A crystal with the target effective electron mass among crystals that contain hafnium

I looked for a crystal among 13 crystals that contain hafnium with an effective electron mass of 1.02 mₑ, within 0.03 mₑ, calculating the effective electron mass for one candidate at a time with PBE in Quantum ESPRESSO.

Earlier calculations provide the band gap for each candidate, as listed in the following table.

```
candidate            band gap (eV)
HfGeO4 (P-42_1m)              2.28
SrHfAl2O6 (Imm2)              4.16
Sr2Hf3PbO9 (P4/mmm)           3.09
HfSiO4 (I4_1md)               3.28
Hf2SiN4 (I-42d)               1.62
ZrHfO4 (P2_1/m)               4.28
HfSi2O6 (C222)                4.93
Hf2GeN4 (P2_1/m)              1.50
HfSnPb2O6 (R3m)               2.97
Li2HfO3 (C2/c)                4.48
BaSc2HfO6 (P4/mmm)            1.63
ZrHf2GeO8 (P2)                3.69
CaSc2HfO6 (R3)                4.49
```

For crystals that contain hafnium, earlier calculations show that the effective electron mass mostly rises with the band gap: a larger band gap usually comes with a larger effective electron mass. This guided my choice. The effective electron mass of HfSiO4, the first candidate, is 0.48 mₑ. Because this is too low, I picked CaSc2HfO6 next, with a larger band gap (4.49 eV). The calculation yields 2.34 mₑ. A straight line through the last two results puts the target at a band gap of about 3.63 eV. Of the remaining candidates, ZrHf2GeO8 comes nearest (3.69 eV), and it gives 1.04 mₑ. That is within the tolerance of the target, and I stopped the search at this crystal.